At which strain along [001] under uniaxial stress does the density of GeSnSb4Te8 (Cm) come to 5.923 g/cm³, within 0.009 g/cm³? Calculations with PET-MAD-S 1.6 in UPET answer this. Runs are available only at the following settings: -2, -1, 0, +1 and +2 %.

At -2 %, the starting point, the result is 5.993 g/cm³. The value so far is too high. Since stretching a crystal usually lowers its density, the next setting to try is 0 %, and it gives 5.896 g/cm³. The last two runs, joined by a straight line, give an estimate of about -0.6 %. The next run therefore goes to -1 %, the nearest available setting, giving 5.940 g/cm³. The search ends without a match. Settings -1 % and 0 % are neighbours, and the target of 5.923 g/cm³ falls between their results, yet both miss the tolerance. The nearer one is -1 %, which gives 5.940 g/cm³. Drawing a straight line between the two results puts 5.923 g/cm³ at roughly -0.6 %.